Finding the biaxial strain in the (001) plane that sets the mean nearest-neighbour distance of Sr2CaF6 (Immm)

Which biaxial strain in the (001) plane gives Sr2CaF6 (Immm) a mean nearest-neighbour distance of 2.4073 Å, within 0.0007 Å? Runs with PBEsol in VASP are used to find it. Runs are available only at 0, +1.2, +2.4 and +3.6 %.

The first setting is 0 %. It gives 2.4023 Å.

So far the result is too low. Because stretching a crystal usually moves its atoms apart, the search moved to +2.4 %. That run gave 2.4123 Å.

From a straight line through the last two runs, the target lies at about +1.2 %. At +1.2 %, the nearest setting, the result is 2.4072 Å.

No further runs are needed. The tolerance is met.